### Strain along [010] under uniaxial stress needed for a chosen transverse strain in SiGe2SnO8 (Cmmm)

Goal: find the strain along [010] under uniaxial stress that gives SiGe2SnO8 (Cmmm) a transverse strain of -0.14 %, to within 0.03 %. Each run is a rigid-ion Morse calculation in LAMMPS. The available settings are -1.6, -0.8, +0.8 and +1.6 %. No other settings can be run.

A first calculation at +1.6 % returns -0.27 %.

Because a crystal that is stretched in one direction usually shrinks across it, a result that is too low calls for a move toward +0.8 %. That run gives -0.14 %. The result meets the tolerance. We stop here.